For WMoO6 (P2_1/m), the biaxial strain in the (001) plane is to be found at which the in-plane stress equals -2.3 GPa to within 0.5 GPa. The question is answered by calculations with rev-vdW-DF2, using VASP 6.6.1. No settings other than -1.5, -0.75, +0.75 and +1.5 % were considered in the calculations.

The first run, at +0.75 %, gives 2.1 GPa. The next run used -1.5 %, which gave -4.9 GPa. This setting was chosen on the side indicated by physics, since more stretching needs more tensile stress and the preceding value was too high. By a linear estimate from the last two runs, the target lies at about -0.66 %. The run is made at the nearest available setting, -0.75 %, and gives -2.3 GPa. The deviation from the target is within the tolerance. The search was therefore closed.